# Matching a wanted band gap within crystals of space group Cmmm that contain oxygen

The question is which of 8 crystals of space group Cmmm that contain oxygen has a band gap of 2.629 eV. A tolerance of 0.100 eV is allowed. Each candidate is calculated one at a time with PBE in VASP. The structures used here come from a relaxation with r2SCAN. We already know the mean atomic mass of every candidate. The table lists these values.

```
candidate   mean atomic mass (u)
HfTi2Pb3O9                 69.32
LiNb2O5                    34.09
TaSbO5                     54.67
Zr2HfPb3O9                 75.10
HfNb2Pb3O9                 75.33
TaNbO5                     50.55
HfSn2Pb3O9                 78.77
HfNb3O8                    48.77
```

For crystals of space group Cmmm that contain oxygen, mean atomic masses and band gaps mostly rise together in earlier results. So a higher mean atomic mass points to a larger band gap. The choice follows this rule. The first calculation is for HfNb3O8. It yields 0.000 eV. Too low. The next candidate needs a higher mean atomic mass. We take HfSn2Pb3O9, at 78.77 u. The result is 2.640 eV. This crystal meets the target of 2.629 eV. The search stops here.